Search for the pressure that yields a specified bulk modulus in CaO (rock salt)

For CaO (rock salt), the pressure is sought at which a bulk modulus of 146 GPa is obtained, with a tolerance of 3 GPa. All runs were carried out with LDA in VASP 6.6.1. The set of settings for which runs are possible is limited to 0, 4, 8, 12 and 16 GPa.

A first run at 0 GPa gives 130 GPa. A value that was too low was obtained at the extreme setting used first, so that only one side of the range was left to be searched. The calculation with 4 GPa gave 147 GPa. The target value, 146 GPa, is thus reached within the tolerance, and the search was stopped.